In this example we search 11 films that contain lithium for one with an ionisation energy of 6.27 eV, within 0.09 eV. Each candidate's ionisation energy is calculated in turn with HSE06 in VASP. Note for beginners: the structures were not relaxed with the same method. That step was done beforehand with PBE. The table below lists the band gap of each candidate, taken from earlier calculations.

| candidate | crystal structure | film | band gap (eV) |
|---|---|---|---|
| LiAlO2(11-20) | R-3m | 12.7 Å | 5.096 |
| LiMgH3(11-20) | R3c | 5.0 Å | 3.962 |
| LiCdAs(110) | half-Heusler | 4.5 Å | 1.667 |
| LiScS2(11-20) | R-3m | 7.4 Å | 3.086 |
| LiInTe2(110) | I-42d | 9.2 Å | 2.435 |
| Li3LaSbP(11-20) | P3m1 | 8.9 Å | 1.338 |
| Li2PdH4(101) | I4/mmm | 11.0 Å | 2.845 |
| LiI(10-10) | wurtzite | 4.0 Å | 5.703 |
| LiGaSe2(11-20) | – | 8 Å, Se at the surface | 2.282 |
| Li2Ga2Se3S(11-20) | – | 8 Å, S at the surface | 2.362 |
| LiP5(100) | Pna2_1 | 5.3 Å | 1.337 |

Earlier results for films that contain lithium show that those with a larger band gap mostly have a higher ionisation energy. We use this to guide our choice.

Our first calculation is for LiInTe2(110), and it gives 6.15 eV. Too low. Following the rule of thumb, we move to a larger band gap and try Li2PdH4(101) (2.845 eV), which gives 6.28 eV. The result is near enough to 6.27 eV, and this crystal is the one we wanted.